Using VASP with r2SCAN, we look for the biaxial strain in the (11-20) plane at which the phonon-limited electron mobility at 300 K of InGaZnO4 (R3m) comes to 326.6 cm²/(V s), to within 1.0 cm²/(V s). The mobility also draws on other calculations: HSE06 bands from VASP, and GGA electron–phonon couplings from Quantum ESPRESSO. Sampling is restricted to -3, -2, -1 and 0 %, with nothing in between.

With -3 % as the starting point, the value is 314.3 cm²/(V s). Too low: that was the outcome of the first run, made at the end of the available range. With the search now confined to one side, -2 % is tried next and gives 318.4 cm²/(V s). Drawing a straight line through the last two points puts the target near 0.0 %, so 0 % comes next and gives 328.7 cm²/(V s). The target lies between the results at -2 % and 0 %, so -1 % is next. It gives 323.6 cm²/(V s). Between -1 % and 0 % lies the target, 326.6 cm²/(V s), but neither of these neighbouring settings comes within the tolerance. 0 % gives the closest result, 328.7 cm²/(V s). Interpolating linearly between the two results gives an estimate of about -0.4 %.

The table gives every run in order of execution.

| strain (%) | electron mobility at 300 K (cm²/(V s)) |
|---|---|
| -3 | 314.3 |
| -2 | 318.4 |
| 0 | 328.7 |
| -1 | 323.6 |